Goal: the biaxial strain in the (100) plane at which the in-plane stress of FeSe2 (Pnnm) reaches -2.664 GPa, within 0.600 GPa. Calculations with PET-MAD-S 1.6 in UPET answer this. The available settings are limited to -2.4, -1.2, +1.2 and +2.4 %.

Starting at +1.2 % gives 2.940 GPa.

The value so far is too high. Since more stretching needs more tensile stress, the next run used -1.2 %, which gave -2.937 GPa. This is close enough to the target, and the search ends after two runs.